**Adjusting the biaxial strain in the (0001) plane to reach a set strain normal to the plane in GaBN2 (P3m1)**

We sought the biaxial strain in the (0001) plane at which the strain normal to the plane of GaBN2 (P3m1) reaches 0.31 % to within 0.06 %, using LDA calculations in SIESTA 5.4.2. Runs are available at -2, -1, +1 and +2 % and at no other settings.

The first calculation, at +1 %, gave -0.31 %. It is known that a crystal that is stretched in a plane usually gets thinner across it. With the current value too low, the search moved to -2 %, where the result was 0.63 %.

A linear estimate based on the last two runs places the target near -1.0 %. We therefore calculated at -1 %, the closest available setting, and obtained 0.32 %. The result is within the tolerance, and no further runs were needed. In total the search took three runs.

A complete record of these runs, given in the order in which they were performed, appears in the table below.

| strain (%) | normal strain (%) |
|---|---|
| 1 | -0.31 |
| -2 | 0.63 |
| -1 | 0.32 |